**Determination of the strain along [110] under uniaxial stress at which KCdSb (P4/nmm) attains a target volume per atom**

For KCdSb (P4/nmm), the strain along [110] under uniaxial stress giving a volume per atom of 31.05 Å³, with a tolerance of 0.02 Å³, was searched for. The calculations were carried out at the PBEsol level using the unnamed code. Runs are available at -1.5, -0.75, 0, +0.75 and +1.5 % only.

The first run, at 0 %, gave 31.13 Å³. A value that is too high has been obtained up to this point. Since stretching a crystal usually gives it more volume, the setting -1.5 % is selected next, and the result is 30.95 Å³. A straight line through the last two runs reaches the target at about -0.67 %. The nearest available setting, -0.75 %, was used next and gave 31.04 Å³. The target of 31.05 Å³ is thus met within the tolerance, and the search is ended after three runs.